At which biaxial strain in the (11-20) plane does the minimum direct gap of Si3N4 (P31c) reach 6.08 eV, within 0.01 eV? This is determined here through HSE06@PBE calculations in GPAW. The crystal structures had been relaxed beforehand with PBEsol. The runs were restricted to -1.5, -1, -0.5 and 0 %, and no other settings can be evaluated.

A first calculation is made at -0.5 %, with the result 6.14 eV.

The value exceeds the target, and one run alone does not indicate the direction of change. A second run at -1.5 % yields 6.02 eV.

The straight line through the previous two results meets the target at about -1.00 %. Taking the nearest available setting, -1 %, the value obtained is 6.08 eV.

This lies within the tolerance, and the search ends here.

Table of all runs, listed in the order of execution:

| strain (%) | minimum direct gap (eV) |
|---|---|
| -0.5 | 6.14 |
| -1.5 | 6.02 |
| -1 | 6.08 |